Among 13 crystals of space group Cmmm, which one has a quasiparticle mass enhancement of 1.204 to within 0.040? We calculate the quasiparticle mass enhancement with PBEsol+DMFT in w2dynamics 1.1.5 on the bands of Quantum ESPRESSO 7.5, taking one candidate at a time. The crystal structures used here had been relaxed beforehand with PBEsol. The calculations assume a paramagnet at 600 K. As a starting point, earlier calculations supply the maximum instantaneous d-shell moment of each candidate, summarised below.

```
candidate    max. instantaneous moment of a d shell (μB)
CdCo6Hg2Si3                                          1.3
AgPd3                                                0.7
MnIr5                                                2.6
TiVO4                                                1.5
MnCr5                                                2.0
CrNi5                                                2.6
AuPd3                                                0.7
NbGe3O8                                              1.4
CdCo6Cu2Si3                                          1.3
Al3Pd5                                               0.7
Li2CdCo6Si3                                          1.3
Cr5Ni                                                2.1
Al3Fe4Ni                                             1.8
```

The search is guided by a trend seen in earlier results for crystals of space group Cmmm, namely that those with a larger maximum instantaneous d-shell moment mostly also have a larger quasiparticle mass enhancement.

Starting with MnCr5, we obtain a quasiparticle mass enhancement of 1.315.

This is too high, so the next candidate should have a smaller maximum instantaneous d-shell moment. We take Al3Fe4Ni, with a maximum instantaneous d-shell moment of 1.8 μB, and obtain 1.802.

For Al3Fe4Ni the value has moved the wrong way, although the maximum instantaneous d-shell moment suggested otherwise. This is a reminder that the maximum instantaneous d-shell moment is only a rough guide, and the search continues. To bring the value down, the next candidate is CdCo6Hg2Si3, with a smaller maximum instantaneous d-shell moment, namely 1.3 μB. Its result is 1.486.

We are above the target, so a crystal with a smaller maximum instantaneous d-shell moment comes next. For AgPd3, with 0.7 μB, the value is 1.185.

Since the result falls within the tolerance, the search ends with this crystal.